To find where the minimum direct gap of Mg2P2O7 (C2/m) comes to 8.544 eV, within 0.010 eV, we vary the biaxial strain in the (001) plane and calculate each setting with PBE0@PBE in GPAW 26.7.0. The structures come from an earlier relaxation with PBEsol. We can compute the crystal only at -1.6, -0.8, 0, +0.8 and +1.6 %.

At 0 %, the calculation returns 8.441 eV.

Too low. To find the direction, we add a run at −1.6 % and obtain 8.544 eV.

The value falls inside the tolerance around the target, which ends the search after two runs.